Screening crystals of space group P3m1 that contain sulfur by maximum atomic spin moment

Calculations with LDA in GPAW 26.7.0 search 10 crystals of space group P3m1 that contain sulfur for a maximum atomic spin moment of 0.89 μB, within 0.04 μB, one candidate at a time. We take the geometries from an earlier relaxation with PBE+D3(BJ). Previous calculations fix the density of states near the Fermi level of every candidate. The table below gathers these results.

\begin{tabular}{lr}
\hline
candidate & DOS within 0.2 eV of the Fermi level (states/eV per atom) \\
\hline
NbReSe3S & 0.8 \\
HfVSe3S & 0.4 \\
NbReSe2S2 & 0.7 \\
ReWSe3S & 0.6 \\
HfNbVS6 & 0.5 \\
VSbS4 & 0.5 \\
VSnSe2S2 & 0.4 \\
VReTeS3 & 0.9 \\
TiReSe3S & 0.7 \\
VSnSeS3 & 0.4 \\
\hline
\end{tabular}

Among crystals of space group P3m1 that contain sulfur, a higher density of states near the Fermi level mostly goes with a smaller maximum atomic spin moment, as earlier results show. The search uses this to pick candidates.

First in line is NbReSe2S2, with a calculated maximum atomic spin moment of 0.00 μB.

The value lies below the target, and HfVSe3S, with a lower density of states near the Fermi level of 0.4 states/eV per atom, comes next. The calculation yields 0.91 μB.

With this result, the search has found the crystal it looks for.